Finding a target transverse speed of sound among crystals of space group R3m

Which of 9 crystals of space group R3m has a transverse speed of sound of 2.0 km/s, within 0.1 km/s? We calculate the transverse speed of sound with PBEsol in the unnamed code, one candidate at a time. Earlier calculations give the mean nearest-neighbour distance of each candidate:

```
candidate	mean nearest-neighbour distance (Å)
Ga7Sb2As2P3	2.43
Ga4In3Sb7	2.69
MgAlInO4	1.94
Al4SbAs2P	2.45
Al2AsP	2.39
MgZnSe2	2.47
WGeC2	1.99
Mg2Cd2TeS3	2.51
Pb4Te3Se	3.07
```

Earlier results for crystals of space group R3m give a useful rule. A larger mean nearest-neighbour distance mostly comes with a lower transverse speed of sound. So the mean nearest-neighbour distance guides the choice.

We start with Pb4Te3Se. The result is 1.7 km/s.

Since the result is too low, we choose a crystal with a smaller mean nearest-neighbour distance. This is Ga4In3Sb7, at 2.69 Å. Its result is 2.1 km/s.

The result is within the tolerance of the target. We have found the crystal.